At which strain along [0001] under uniaxial stress does GaInP2 (R3m) reach a mean nearest-neighbour distance of 2.4363 Å, within 0.0006 Å? This is determined by calculations with PET-OMat-S in UPET. No runs are provided outside the set 0, +0.5, +1 and +1.5 %.

The search starts at +1.5 %, which gives 2.4444 Å. +1 % is chosen next. The value so far is too high, and stretching a crystal usually moves its atoms apart. The run with +1 % gives 2.4404 Å. From the last two points, a straight line predicts the target at about +0.49 %. Running at +0.5 %, the nearest available value, gives 2.4365 Å. That lies within the tolerance, so no further runs are made.